I searched for the biaxial strain in the (001) plane at which the mean nearest-neighbour distance of Ti3Ir2W3 (Pmm2) is 2.5111 Å, give or take 0.0030 Å, using PBEsol in VASP. Only -2.4, -1.2, 0, +1.2 and +2.4 % are available as settings for these runs.

The run at 0 % came first, with 2.5321 Å.

With the current value too high, and given that stretching a crystal usually moves its atoms apart, the sensible next step was -1.2 %. It produced 2.5177 Å.

That went the right way but not far enough, so I went further, to -2.4 %. It gave 2.5034 Å.

Neither of the adjacent settings -2.4 % and -1.2 % gets within the tolerance, although 2.5111 Å lies between what they give. The best of them is -1.2 %, with 2.5177 Å. By linear interpolation the target would be reached at about -1.8 %, which is not one of the available settings.